The task is to identify, among 13 crystals that contain tantalum, a crystal whose density equals 9.2 g/cm³ within 0.2 g/cm³. Calculations are performed with PBE in CP2K 2026.2 for one candidate at a time.

To guide the search, we use the mean atomic mass, which is known for each candidate and is shown below.

```
candidate      structure  mean atomic mass (u)
LaYTa2O8              Cm                  59.8
Ta3V7Ge6           P-62m                  83.5
TaNbWMoN4           Pmm2                  76.2
CaTaPd4P4           C2/m                  77.1
Ta2W2Si7Ge            Pm                  83.2
Li2TaNb3In2N8       C222                  51.0
TaSbO5              P2/m                  54.7
TaSbO5                Pm                  54.7
TaNbW2S7O             Cm                  73.5
TaWMoP3               R3                  92.3
SrCaTa2O6           Amm2                  58.6
LaTaO4              P2/c                  64.0
LuTaSi2O8          I-4m2                  45.0
```

In earlier results for crystals that contain tantalum, those with a higher mean atomic mass have mostly shown a higher density too, and the selection of candidates relies on this.

As the first candidate we take TaSbO5 (P2/m). Its density comes out at 6.3 g/cm³. To raise the value toward the target, a crystal with a higher mean atomic mass is chosen next: CaTaPd4P4, at 77.1 u, which gives 7.6 g/cm³. Since the result lies below the target, we turn to a crystal with a higher mean atomic mass, namely Ta3V7Ge6 at 83.5 u. It gives 9.3 g/cm³. This lies within the tolerance around the target of 9.2 g/cm³, so this crystal is the one sought, found after three runs.